### Finding the biaxial strain in the (0001) plane at which VPtSi (P6_3/mmc) reaches a chosen density of states near the Fermi level

Using VASP 6.6.1 with PBEsol, several runs were made to find the biaxial strain in the (0001) plane at which VPtSi (P6_3/mmc) has a density of states near the Fermi level of 1.020 states/eV per atom, allowing a difference of 0.006 states/eV per atom. Calculations can only be carried out at the following settings: -1.5, -0.75, 0, +0.75 and +1.5 %.

Starting at 0 %, the calculated value is 0.948 states/eV per atom. Because the result is too low and the direction is not yet known, a second run is made at +1.5 %. This gives 1.018 states/eV per atom. Since this lies within the tolerance, no further runs are needed.